We now ask which of 13 films with (100) faces has an ionisation energy of 8.416 eV, within 0.100 eV, calculating the ionisation energy for one candidate at a time with HSE06 in VASP. All crystal structures had first been relaxed with PBEsol, and the calculations were then carried out on those structures. The following table summarises the band gap for all candidates, as obtained in earlier calculations.

| candidate | crystal structure | film | band gap (eV) |
|---|---|---|---|
| PdSeS(100) | Pca2_1 | 5.8 Å | 1.50 |
| Ga3Sb2As(100) | I-4m2 | 4.2 Å | 1.46 |
| Al3Sb2P(100) | Cmc2_1 | 12.5 Å | 1.84 |
| HfTiO4(100) | C2/m | 12.1 Å | 4.70 |
| Al5Sb3As2(100) | I-4m2 | 8.5 Å | 1.35 |
| Al2O3(100) | C2/m | 11.5 Å | 6.10 |
| In3As2P(100) | Imm2 | 8.5 Å | 1.71 |
| Ga2PN(100) | Pmn2_1 | 7.0 Å | 2.95 |
| Ge2Sb2Te5(100) | P-1 | 10.2 Å | 0.44 |
| ScInO3(100) | C2/m | 11.5 Å | 3.61 |
| Be4CdSe5(100) | I-4m2 | 7.4 Å | 2.46 |
| Si2Ge3Sn(100) | I-4m2 | 8.1 Å, H-capped | 1.54 |
| ZrHfO4(100) | P2_1 | 10.1 Å | 4.89 |

Among films with (100) faces, a larger band gap has mostly gone together with a higher ionisation energy in earlier results. We use this trend to decide which candidate to try next. For the first candidate, PdSeS(100), the ionisation energy comes to 6.021 eV. To raise the result, a candidate with a larger band gap is selected: HfTiO4(100) (4.70 eV), giving 8.446 eV. This crystal thus meets the target of 8.416 eV within the tolerance, and the search is complete after two runs.